### Searching among crystals of space group P2/m for a target Debye temperature

Using PET-OMat-S in UPET 0.3.1, we calculate the Debye temperature of 11 crystals of space group P2/m one by one until a value of 563.82 K, within 10.00 K, is found. The table below lists the known mean atomic mass of every candidate.

| candidate | mean atomic mass (u) |
|---|---|
| CoIr2RuSi8 | 64.09 |
| Ba2Mg3Zr2Co2 | 71.99 |
| Y2ScInN4 | 49.20 |
| PdPtTe2S2 | 103.47 |
| TiNb5Co8Ag2 | 74.98 |
| TiTaNb2C4 | 57.83 |
| HfTiN2 | 63.59 |
| ZrW2Mo | 138.71 |
| GaAlSb2 | 85.06 |
| Fe2Co2NiPd3 | 75.94 |
| Mn2FeNi | 56.10 |

Earlier results for crystals of space group P2/m show that those with a higher mean atomic mass mostly have a lower Debye temperature. This tendency guides the choice among the candidates. We start with ZrW2Mo, which gives 300.99 K. Since the result is too low, the next candidate should have a lower mean atomic mass. We choose PdPtTe2S2, with 103.47 u, and obtain 205.63 K. The calculation for PdPtTe2S2 does not follow the rule of thumb, since the result moves away from the target. Other factors besides the mean atomic mass matter, so we continue. Since the result is too low, the next candidate should have a lower mean atomic mass. We choose Y2ScInN4, with 49.20 u, and obtain 565.63 K. No further crystals need to be examined, since this one meets the target within the tolerance.